The aim is to find which of 13 crystals that contain oxygen has a density of 5.78 g/cm³, within 0.20 g/cm³. The density is calculated for one candidate at a time with PW91+U in VASP.

The mean atomic mass of each candidate is already known and is listed below.

| candidate | mean atomic mass (u) |
|---|---|
| Ta2Cd2O7 (Fd-3m) | 64 |
| CaCuO2 (P4/mmm) | 34 |
| TiSiO4 (Cmmm) | 23 |
| SnSiO4 (Cmmm) | 35 |
| SrZnSn2O6 (R3) | 49 |
| Ta2Pb2O7 (Fd-3m) | 81 |
| BaMoO3 (cubic perovskite) | 56 |
| CaCdO2 (P4/mmm) | 46 |
| SiGeO4 (Cmmm) | 27 |
| LaTiSO2 (P4/mmm) | 50 |
| Ta2Hg2O7 (Fd-3m) | 80 |
| Ta2Mn2O7 (Fd-3m) | 53 |
| ZnCdSn2O6 (R3) | 51 |

In selecting candidates, use was made of the observation that crystals that contain oxygen with a higher mean atomic mass mostly have a higher density, according to earlier results.

1. The first candidate is ZnCdSn2O6, with a calculated density of 6.83 g/cm³.
2. This result is too high, so a crystal with a lower mean atomic mass is taken next: SnSiO4, with 35 u. It gives 5.72 g/cm³.

Its value lies within the tolerance, and it is thus the crystal sought.